# Density of states near the Fermi level among crystals of space group Cmmm that contain oxygen

Out of 8 crystals of space group Cmmm that contain oxygen, we want the one with a density of states near the Fermi level of 0.28 states/eV per atom, within 0.01 states/eV per atom. Calculations use PBEsol in CP2K 2026.2 and treat one candidate at a time. Before the calculations, all structures were relaxed with a different method, r2SCAN. As a guide we use the mean atomic mass, known for all candidates and listed below.

| candidate | mean atomic mass (u) |
|---|---|
| HfVO4 | 49 |
| TaMoO4 | 57 |
| BaNi3O4 | 47 |
| SrCu2O3 | 44 |
| IrWO4 | 73 |
| IrRuO4 | 60 |
| SrNi2O3 | 42 |
| TaWO4 | 71 |

Among crystals of space group Cmmm that contain oxygen, a higher mean atomic mass has so far mostly gone with a lower density of states near the Fermi level. This guides the choice of the next candidate.

We start with TaMoO4 and obtain 0.58 states/eV per atom. The value exceeds the target. Next is IrWO4, with a higher mean atomic mass, namely 73 u. The calculation gives 0.28 states/eV per atom. This crystal matches the target of 0.28 states/eV per atom, and the search ends after two runs.